Search over pressure for a prescribed elastic constant C11 of Pt3Sn (Cu3Au type)

The question is at which pressure the elastic constant C11 of Pt3Sn (Cu3Au type) equals 357.3 GPa, to within 4.0 GPa. It is answered by PET-OMAD-S calculations carried out in UPET. Runs are available only at the following settings: 0, 3, 6, 9 and 12 GPa.

At 3 GPa, the calculated value is 283.5 GPa.
This is below the target. One run does not show in which direction to move, so a second run is made at 0 GPa. It gives 269.4 GPa.
Reversing direction, the run at 9 GPa gives 330.2 GPa.
A straight line through the two most recent results crosses the target at approximately 13.0 GPa. Calculated at 12 GPa: 357.4 GPa.
This is within the tolerance, and the search ends.

All runs described above are listed below in order of execution.

\begin{tabular}{lr}
\hline
pressure (GPa) & C11 (GPa) \\
\hline
3 & 283.5 \\
0 & 269.4 \\
9 & 330.2 \\
12 & 357.4 \\
\hline
\end{tabular}